The goal here is to find, among 11 crystals of space group P-43m, one with a maximum zone-centre phonon frequency without LO shift of 660.36 cm⁻¹, within 20.00 cm⁻¹. Candidates were calculated one after another with PET-MAD-S 1.6 in UPET.

For each candidate the mean atomic mass is already known. It is listed here.

| candidate | mean atomic mass (u) |
|---|---|
| InB3Sb4 | 79.29 |
| LiGaF4 | 25.44 |
| B4PN3 | 14.53 |
| Al3InAs4 | 61.93 |
| Hf4PdPt3Ge4 | 141.34 |
| Al4Sb3As | 68.52 |
| InB3P4 | 33.89 |
| Ga4PN3 | 43.99 |
| Al4PN3 | 22.62 |
| Y4Sb2Te3 | 109.10 |
| In4PN3 | 66.53 |

Among crystals of space group P-43m, a higher mean atomic mass has mostly gone with a lower maximum zone-centre phonon frequency without LO shift in earlier results, and the search uses this.

The search begins with B4PN3, which gives 1163.40 cm⁻¹. Too high, so we looked for a higher mean atomic mass. The choice is InB3Sb4, whose mean atomic mass is 79.29 u, and the result is 535.81 cm⁻¹. The last two results, joined by a straight line, suggest a mean atomic mass of about 66.44 u. The nearest candidate still available is In4PN3 at 66.53 u. It gives 498.30 cm⁻¹. The result for In4PN3 moved away from the target, against the rule of thumb, so the mean atomic mass is not all that matters. The search continues. Since the value is too low, the next candidate should have a lower mean atomic mass. That is Ga4PN3, at 43.99 u, and it yields 566.95 cm⁻¹. The value falls short, which points to a crystal with a lower mean atomic mass. Next is InB3P4 (33.89 u), giving 667.84 cm⁻¹. The search is finished: this is the crystal that was sought, found after five runs.